Target: an electronic permittivity of 5.098 ± 0.010 for ZrGeO4 (I4_1/a). The setting varied is biaxial strain in the (001) plane, and each run is a PBEsol calculation in the unnamed code. The available settings are limited to 0, +1.5, +3 and +4.5 %.

Run 1 is at 0 % and gives 4.973.

An undershoot at the very first run, which used the outermost setting, leaves a single direction open. Moving one step in that direction, to +1.5 %, gives 5.032.

From a linear estimate the target should lie at roughly +3.2 %. The run is made at +3 %, the closest available setting, and returns 5.098.

The result falls within the tolerance, which completes the search.